We sought the biaxial strain in the (100) plane at which the strain normal to the plane of SiGeO4 (P-42_1m) reaches −1.43 %, within 0.20 %, using rigid-ion Morse calculations in LAMMPS 22 Jul 2025. Only the settings -2.4, -1.2, +1.2 and +2.4 % are accessible in the present set of runs.

At +1.2 %, the initial calculation yields −0.97 %. At this stage the result was too high. It is known that a crystal that is stretched in a plane usually gets thinner across it, so +2.4 % was chosen next, giving −1.92 %. No setting reached the target of −1.43 %. The neighbouring settings +1.2 % and +2.4 % bracket it, but neither result lies within the tolerance. The closest is +1.2 %, with −0.97 %, and linear interpolation between the two results places the target at about +1.8 %.